The question here is which of 10 crystals that contain tellurium has a maximum zone-centre phonon frequency without LO shift of 478.88 cm⁻¹, within 10.00 cm⁻¹, with the maximum zone-centre phonon frequency without LO shift calculated for one candidate at a time at the rVV10 level in VASP. For all candidates the mean atomic mass is available in advance, as the following table shows.

| candidate | structure | mean atomic mass (u) |
|---|---|---|
| WMoTe4 | Pmmn | 132 |
| PbSb2Te2S2 | R-3m | 110 |
| MoTe2 | R3m | 117 |
| TiMo3Te8 | P-6m2 | 113 |
| Ga4TeSeS2 | P3m1 | 69 |
| TeO2 | Aea2 | 53 |
| MoTe2 | P6_3/mmc | 117 |
| IrTe2 | CdI2 type | 149 |
| TiTe2 | CdI2 type | 101 |
| Ge2As2Te5 | P-3m1 | 104 |

For crystals that contain tellurium, earlier results show that the mean atomic mass and the maximum zone-centre phonon frequency without LO shift mostly move in opposite directions, with a higher mean atomic mass usually coinciding with a lower maximum zone-centre phonon frequency without LO shift, and the search made use of this. The first calculation, for PbSb2Te2S2, returns 225.10 cm⁻¹. Because the last value is too low, Ga4TeSeS2 is chosen next for its lower mean atomic mass of 69 u, yielding 303.64 cm⁻¹. As the result falls short of the target, the search turns to a crystal with a lower mean atomic mass, namely TeO2 (53 u), and obtains 567.41 cm⁻¹. Taken together, the results obtained so far and the rule that guided the search place the desired crystal at a mean atomic mass between 53 u and 69 u, yet none of the untried candidates falls within that window. The closest value came from TeO2, at 567.41 cm⁻¹.